Which of the films with (010) faces has the wanted electron affinity

Which of 13 films with (010) faces has an electron affinity of 3.99 eV, within 0.04 eV? We calculated the electron affinity one candidate at a time with HSE06@PBE in GPAW 26.7.0. Before the calculations, the structures were relaxed with a different method, PBEsol. The band gap of every candidate is available from earlier calculations and is collected here.

\begin{tabular}{lrrr}
\hline
candidate & crystal structure & film & band gap (eV) \\
\hline
Al2InAsP2(010) & Imm2 & 12.0 Å & 1.419 \\
Si2Ge3Sn(010) & Imm2 & 6.1 Å, H-capped & 1.566 \\
BiSI(010) & Pnma & 6.2 Å & 2.161 \\
GeSnTe2(010) & Cm & 6.4 Å & 0.610 \\
AlGa4InAs6(010) & Cm & 18.2 Å & 1.397 \\
ZnCd2SeS2(010) & Imm2 & 12.1 Å & 2.404 \\
SiGeN2O(010) & Cc & 5.6 Å & 3.425 \\
InAlN2(010) & – & 12 Å, In at the surface & 2.113 \\
MgZnO2(010) & Cm & 6.5 Å & 3.877 \\
Na2CdCl4(010) & Pbam & 17.7 Å & 5.209 \\
MgZn3O4(010) & Cm & 8.1 Å & 3.483 \\
Bi2Sb2Te3S3(010) & Cm & 4.1 Å & 2.079 \\
MgSnO2(010) & P2\_1/m & 3.5 Å & 2.824 \\
\hline
\end{tabular}

Since films with (010) faces with a larger band gap have mostly shown a smaller electron affinity in earlier results, the candidates are chosen with this in mind. We started with SiGeN2O(010), which gives 3.82 eV. The value is below the target, and the next candidate therefore has a smaller band gap. For ZnCd2SeS2(010), with 2.404 eV, the result is 3.98 eV. This is within the tolerance, so the crystal sought has been found after two runs.